Search among crystals that contain potassium for a specified lattice thermal conductivity at 300 K

For 10 crystals that contain potassium, the task is to find one whose lattice thermal conductivity at 300 K equals 6.1 W/(m K) within 0.2 W/(m K), by calculating the lattice thermal conductivity at 300 K of single candidates in GPAW with PBEsol. The following values of Debye temperature were taken from earlier calculations on the candidates.

```
candidate                 elastic Debye temperature (K)
KIrS2 (P-3m1)                                     318.0
KMgF3 (cubic perovskite)                          548.0
K2Se (antifluorite)                               192.3
KF (rock salt)                                    331.9
KNa2Sb (Heusler)                                  232.4
KCdP (P4/nmm)                                     250.2
KNa2As (Heusler)                                  259.3
KLiZnTe2 (I-4m2)                                  174.9
KLi2Sb (Heusler)                                  269.9
KNaTe (P4/nmm)                                    182.7
```

In earlier results for crystals that contain potassium, the Debye temperature and the lattice thermal conductivity at 300 K mostly rise together: a higher Debye temperature goes with a higher lattice thermal conductivity at 300 K. This trend is used in selecting the next candidate.

The search begins with K2Se, giving 2.8 W/(m K).

As the last result is too low, KNa2As, with a higher Debye temperature (259.3 K), was calculated next and gave 0.8 W/(m K).

Against the expected trend, KNa2As moved the value further from the target. Factors other than the Debye temperature therefore play a part, and the search goes on. To bring the value up, the next pick had a higher Debye temperature. It was KF, whose Debye temperature was 331.9 K, and the result was 5.8 W/(m K).

Being below the target, the result points to a higher Debye temperature. For KMgF3 (Debye temperature 548.0 K), the calculation gave 6.0 W/(m K).

This is within the tolerance of the target, so this crystal is the one sought, and the search was ended after four runs.